**Dependence of the volume per atom of HfMoN2 (P-6m2) on biaxial strain in the (10-10) plane**

At what biaxial strain in the (10-10) plane does the volume per atom of HfMoN2 (P-6m2) come to 10.72 Å³, within 0.01 Å³? Calculations with PBEsol in Quantum ESPRESSO answer this. The runs are restricted to -2.25, -1.5, -0.75 and 0 %.

The first run, at −1.5 %, gives 10.65 Å³.

It is known that stretching a crystal usually gives it more volume. As the value obtained so far is too low, −0.75 % is chosen next and yields 10.72 Å³.

As this lies within the tolerance, no further runs are needed. The search took two runs.